One at a time, 12 crystals with the wurtzite structure are calculated with vdW-DF-cx in SIESTA until one gives a minimum optical phonon frequency of 26 cm⁻¹ within 5 cm⁻¹.

As a starting point, the table below gives the mean nearest-neighbour distance of each candidate from earlier calculations.

```
candidate	mean nearest-neighbour distance (Å)
GaSb	2.68
InP	2.57
SiSn	2.62
LiBr	2.56
LiF	1.91
InN	2.18
GaN	1.96
GaP	2.38
BP	1.97
LiCl	2.41
ZnSe	2.47
LiI	2.80
```

The choice of candidates relies on a trend from earlier results for crystals with the wurtzite structure: a larger mean nearest-neighbour distance mostly goes with a lower minimum optical phonon frequency.

The first candidate, BP, gives a minimum optical phonon frequency of 207 cm⁻¹. A larger mean nearest-neighbour distance is needed, and GaSb (2.68 Å) is calculated next, returning 34 cm⁻¹. Since the value is too high, LiI is tried next, having a larger mean nearest-neighbour distance of 2.80 Å. It yields 25 cm⁻¹. Matching the target of 26 cm⁻¹, this crystal is the one sought, found after three runs.